# Finding the biaxial strain in the (001) plane that gives La3YO6 (Pm) the wanted density

The target is a density of 6.271 g/cm³ for La3YO6 (Pm), within 0.006 g/cm³, and the setting to be found is the biaxial strain in the (001) plane. All runs use CHGNet 0.3.0 in the chgnet package. Calculations can be run only at the following settings: -3, -2, -1 and 0 %.

We start at -3 %, which gives 6.353 g/cm³.

With the result too high, the choice of the next setting follows from the fact that stretching a crystal usually lowers its density. Running -1 % gives 6.274 g/cm³. That result is close enough to 6.271 g/cm³, and the search stops.